The aim is to find the biaxial strain in the (0001) plane that brings the volume per atom of Zn4CdSe5 (R3m) to 24.85 Å³, within 0.03 Å³. Each run is a MACE-MPA-0 calculation in MACE. For reference, the available settings are -1.5, -1, -0.5 and 0 %, and no others.

The search starts at −0.5 %, with a result of 24.76 Å³.

So far the result is too low, and stretching a crystal usually gives it more volume. The search therefore continues with 0 %, and the value becomes 24.93 Å³.

No setting meets the target of 24.85 Å³. The neighbouring settings −0.5 % and 0 % give results on either side of it, and both fall outside the tolerance. Of these, 0 % comes closest at 24.93 Å³. Interpolating linearly, the target would be reached at about −0.24 %.